### Picking a crystal from crystals that contain iron by its net spin moment per atom

I looked for a crystal among 12 crystals that contain iron with a net spin moment per atom of 0.6 μB, give or take 0.1 μB. Each candidate was calculated in turn with LDA in Quantum ESPRESSO. All structures come from an earlier relaxation with PBE. Earlier calculations already give the density of states near the Fermi level for all candidates. Here they are:

| candidate | structure | DOS within 0.2 eV of the Fermi level (states/eV per atom) |
|---|---|---|
| Fe2Pd | P-3m1 | 1.241 |
| FePd | R-3m | 0.940 |
| MnFeNi6 | P4/mmm | 0.791 |
| FePt | R-3m | 0.853 |
| CrFeAs2 | P-3m1 | 0.709 |
| CrFe2Ni | P4mm | 1.683 |
| Fe5Pt2Ru | Cmmm | 1.457 |
| FeNi3B2 | Fmm2 | 0.822 |
| FeCoPd | I4mm | 0.922 |
| AlFePN | P3m1 | 0.807 |
| MnFeNi2 | P4/mmm | 0.945 |
| LiFePd2O4 | C2/m | 0.503 |

The choice follows a trend seen earlier among crystals that contain iron, where a higher density of states near the Fermi level mostly goes with a larger net spin moment per atom.

For AlFePN, the first one I calculated, the net spin moment per atom is 0.9 μB. Too high. I moved to CrFeAs2, whose density of states near the Fermi level is lower at 0.709 states/eV per atom, and got 0.6 μB. This crystal is the match, and the search is finished after two runs.